### Finding the thickness of a film with (001) faces that gives TiSi2 (Cmcm) its wanted density of states near the Fermi level

The task: find the thickness of a film with (001) faces that gives TiSi2 (Cmcm) a density of states near the Fermi level of 0.52 states/eV per atom, within 0.02 states/eV per atom. We use PBEsol in VASP. PBE provides the relaxed crystal structures that these calculations start from. The available runs use 3.6, 5.4, 7.2 and 9 Å, and nothing lies in between.

The search begins at 9 Å, which gives 0.37 states/eV per atom.
The search starts at the end of the available range, but the value there is too low. As a result, every remaining candidate lies on one side, and 5.4 Å comes next. It yields 0.52 states/eV per atom.
That is close enough to the target of 0.52 states/eV per atom, and the search ends here.